Calculations with SevenNet-0 in SevenNet 0.13.0 are used to determine the pressure at which Ti6GaBSb (P-6) has a change in volume per atom of -7.3 %, within 0.3 %. Calculations are available only at 4, 8, 12 and 16 GPa, so the question can be answered only for these settings.

A first calculation is made at 16 GPa and gives -9.5 %. Because the opening run at the extreme end of the range already produced a value below the target, the search could move in one direction only. At 8 GPa the result was -5.2 %. According to a linear estimate from the last two runs, the target lies at about 11.9 GPa. A run at the nearest available setting, 12 GPa, gives -7.5 %. In total three runs were needed, as this result falls within the tolerance.

The following table collects every run described in this article, arranged in the sequence in which it was performed.

| pressure (GPa) | change in volume (%) |
|---|---|
| 16 | -9.5 |
| 8 | -5.2 |
| 12 | -7.5 |